# Searching crystals of two elements for a chosen minimum direct gap

Here we look for a crystal with a minimum direct gap of 5.6 eV, within 0.2 eV, among 13 crystals of two elements. One candidate at a time is calculated with G0W0@r2SCAN using VASP. These calculations start from structures that had already been relaxed with HSE06+D3.

To guide the choice, the table below gives the known mean atomic mass for every candidate.

\begin{tabular}{lrr}
\hline
candidate & structure & mean atomic mass (u) \\
\hline
HgS & P3\_221 & 116.33 \\
MgCl2 & R-3m & 31.74 \\
GeCl3 & R-3 & 44.75 \\
HgF & I4/mmm & 109.79 \\
HgO & Pnma & 108.29 \\
GeBr3 & R-3 & 78.09 \\
CO2 & rutile & 14.67 \\
AsCl5 & C2/m & 42.03 \\
GeI3 & R-3 & 113.33 \\
SiI3 & R-3 & 102.20 \\
RuO4 & C2/c & 33.01 \\
SnS2 & P6\_3mc & 60.94 \\
H3C5 & P2\_1/c & 7.88 \\
\hline
\end{tabular}

Since earlier results for crystals of two elements show that a higher mean atomic mass mostly comes with a smaller minimum direct gap, the mean atomic mass gives us a hint about where to look.

First on the list is HgF, which gives a minimum direct gap of 4.3 eV.

Because the result is too low, we choose GeBr3, whose mean atomic mass of 78.09 u is lower. Its result is 5.5 eV.

That value is close enough to the target of 5.6 eV, and this crystal is the one the search was after. It took two runs.